At what thickness of a film with (0001) faces does the minimum direct gap of AlGaO3 (R-3) come to 3.485 eV, give or take 0.020 eV? This search answers the question with PBE calculations run in VASP 6.6.1. Runs are available at 4.5, 8.9, 13.4 and 17.9 Å and at no other settings.

At 4.5 Å, the starting point, the calculation yields 2.643 eV. With the starting setting at the edge of what is available and its result below the target, the search can only proceed in one direction. It moves to 13.4 Å, where the calculation returns 3.531 eV. With the target between the values at 4.5 Å and 13.4 Å, the next setting is 8.9 Å, inside that range, and it yields 3.475 eV. With this result inside the tolerance, we stop after three runs.